Among 11 crystals of space group P2/m that contain selenium, a crystal with a mean nearest-neighbour distance of 2.569 Å is sought, within a tolerance of 0.006 Å. Each candidate is calculated in turn, with PBE+D3(BJ) in VASP 6.6.1. For all candidates, the mean atomic mass is available in advance. The values are as follows.

```
candidate,mean atomic mass (u)
VAlSe2S2,50
VAlSe4,66
NbSnSe2S2,72
VSnSe2S2,65
TaSnSe2S2,87
Al4Te3Se3,73
TaSnSe4,103
HfPt3Se8,116
PtSnSe4,105
BiSbTe2Se,133
Ti2TaSnSe8,86
```

Earlier results for crystals of space group P2/m that contain selenium show that those with a higher mean atomic mass mostly have a larger mean nearest-neighbour distance. This trend guides the choice of candidates here. First, NbSnSe2S2 was calculated, giving 2.556 Å. The result falls short of the target. The next candidate is therefore Ti2TaSnSe8, whose mean atomic mass is higher at 86 u. Its result was 2.585 Å. The straight line through the two latest results met the target at a mean atomic mass of about 78 u, and Al4Te3Se3, at 73 u, was the nearest candidate left. It gave 2.573 Å. This identifies the crystal in question, and no further candidates were examined.